Which of 10 crystals that contain arsenic has a c-axis lattice thermal conductivity at 300 K of 24.3 W/(m K), within 1.0 W/(m K), is determined with r2SCAN in VASP, the c-axis lattice thermal conductivity at 300 K being calculated for one candidate at a time.

For each candidate, the transverse speed of sound from earlier calculations is shown in the table.

| candidate | transverse speed of sound (km/s) |
|---|---|
| In2AsP (P3m1) | 2.5 |
| GaAlAs2 (P-4m2) | 3.2 |
| In2SbAs (P-4m2) | 2.1 |
| GaIn2As2P (I-4m2) | 2.6 |
| AlIn2As3 (P3m1) | 2.6 |
| AlGaIn2As4 (P-4m2) | 2.7 |
| GaAlAs2 (R3m) | 3.2 |
| Al2GaSbAs2 (P3m1) | 3.0 |
| GaB2SbAs2 (P3m1) | 3.7 |
| AlGa2SbAs2 (P3m1) | 2.9 |

Earlier results for crystals that contain arsenic show that a higher transverse speed of sound mostly goes with a higher c-axis lattice thermal conductivity at 300 K. This is used to guide the choice. The first candidate is GaIn2As2P, for which a c-axis lattice thermal conductivity at 300 K of 20.9 W/(m K) is obtained. This is too low, so a crystal with a higher transverse speed of sound is taken next: AlGaIn2As4, with 2.7 km/s. It gives 16.0 W/(m K). Against the rule of thumb, the result for AlGaIn2As4 lies further from the target, so other factors besides the transverse speed of sound must play a role. The search continues. As the value is too low, Al2GaSbAs2 is calculated next, its transverse speed of sound being higher at 3.0 km/s. The result is 23.4 W/(m K). The crystal sought is thus found after three runs.